This search looks for a crystal with a maximum gap near the Fermi level of 0.5 eV, within 0.1 eV, among 14 point defects in crystals that contain copper. The maximum gap near the Fermi level is calculated with HSE06 in VASP, one candidate at a time.

Earlier calculations give the distance to the site's neighbours for every candidate. They are listed below.

```
candidate      crystal structure                      defect  mean distance to neighbours (Å)
Cu2HgSiTe4                 I-42m  Ge-doped, cell of 40 atoms                            2.613
CuScO2                  P6_3/mmc   P-doped, cell of 32 atoms                            1.978
InCuO2                      R-3m                     12.5% S                            2.129
CuInS2                     I-42d                      25% Ga                            2.311
MgCu2GeTe4                 I-42m                    12.5% As                            2.438
AlCuO2                  P6_3/mmc  Pt-doped, cell of 32 atoms                            1.988
SrCu2O2                 I4_1/amd                      25% Cd                            2.278
Cu2SiS3                       Cc                       25% V                            2.244
Ga2CuAgTe2Se2                 C2                      25% Zn                            2.560
GaCuTe2                    I-42d  Cd-doped, cell of 40 atoms                            2.814
CaCuAs                  P6_3/mmc  Ge-doped, cell of 24 atoms                            2.403
CuAgHgGeTe4                  I-4  Na-doped, cell of 40 atoms                            3.007
SrCuSeF                   P4/nmm                    12.5% Na                            2.348
InCuTe2                    I-42d                       5% Bi                            2.752
```

The choice of candidates is guided by earlier results for point defects in crystals that contain copper. In these, the maximum gap near the Fermi level is mostly smaller when the distance to the site's neighbours is larger. The first candidate is Pt-doped AlCuO2. Its maximum gap near the Fermi level comes out as 1.2 eV. The result lies above the target. The search moves to a larger distance to the site's neighbours. The next candidate is SrCuSeF with 12.5% Na, with 2.348 Å. It yields 2.3 eV. SrCuSeF with 12.5% Na breaks the expected tendency. Its result is further from the target than before. The distance to the site's neighbours is therefore not the only factor. Since the value is too high, the next crystal needs a larger distance to the site's neighbours. Na-doped CuAgHgGeTe4 has a distance to the site's neighbours of 3.007 Å. Its calculated value is 0.5 eV. This crystal is the one that was looked for. The search ends here.